Among 15 crystals of four elements, one with a volume per atom of 23.29 Å³, within 0.70 Å³, was sought. Each candidate was calculated in turn with PET-MAD-S 1.6 in UPET. The table below lists the known mean atomic mass of each candidate.

```
candidate            mean atomic mass (u)
Sc2AgGeN4 (P-6m2)                    40.8
AlGaBiN (Pmm2)                       79.9
Hf4PdPt3Ge4 (P-43m)                 141.3
W2MoSi3Ge3 (Cm)                      85.1
Au4SnPbP4 (Amm2)                    123.8
TiInAgPd (F-43m)                     94.2
Ge2BiSb3Te8 (R3m)                   124.3
NbMoSi3C5 (Cm)                       33.3
AlBSbN (P3m1)                        43.4
Ir2RuWO8 (Cmm2)                      66.4
In10SbAs6P3 (P1)                     90.6
MgAlGaO4 (R3m)                       26.4
Al2GaAs2P (I-4m2)                    50.8
AlGa4InAs6 (P3m1)                    72.5
YAl2InN4 (R3m)                       39.2
```

For crystals of four elements, a higher mean atomic mass had mostly gone with a larger volume per atom in earlier results, and this was used to decide which candidate to try.

The search began with NbMoSi3C5, which gave 11.61 Å³. Since the value fell short of the target, In10SbAs6P3, with its higher mean atomic mass of 90.6 u, was taken next, giving 28.16 Å³. By a straight line through the last two points, the target lay at a mean atomic mass of about 73.7 u. Among the remaining candidates AlGa4InAs6 was nearest (72.5 u) and gave 23.78 Å³. This was the crystal that was sought, and the search stopped after three runs.